Crystals that contain scandium: looking for a chosen bulk modulus

The aim is a crystal with a bulk modulus of 193 GPa, within 4 GPa, chosen from 10 crystals that contain scandium. Candidates are calculated one by one with PET-OMat-S in UPET 0.3.1.

From earlier calculations I already know the formation energy of each candidate:

| candidate | structure | formation energy (eV/atom) |
|---|---|---|
| Sc2GaN3 | Immm | −1.2838 |
| Y3ScAu4 | Im-3m | −0.8496 |
| ScVSi2 | Pmn2_1 | −0.5805 |
| Sc2ZnPb | P4/mmm | −0.3291 |
| YScAlGaN4 | Pm | −1.2331 |
| YSc6GaN8 | C2/m | −1.6586 |
| ScInCu | P6_3/mmc | −0.3347 |
| ScGa5N6 | Cm | −0.6801 |
| ScHfNi4 | F-43m | −0.5023 |
| ScAlIn2N4 | Cm | −0.7002 |

I rely on a pattern seen earlier for crystals that contain scandium: those with a higher formation energy mostly show a lower bulk modulus. For ScGa5N6, the first candidate, I find 159 GPa. That is too low, so I turn to a crystal with a lower formation energy: Y3ScAu4, at −0.8496 eV/atom. It gives 86 GPa. The rule of thumb does not hold for Y3ScAu4, whose result moved away from the target. Evidently the formation energy is not everything. The search goes on. Since the value lies below the target, I choose a crystal with a lower formation energy. This is Sc2GaN3 (−1.2838 eV/atom), which gives 194 GPa. This is near enough to 193 GPa, and I take this crystal as the one sought.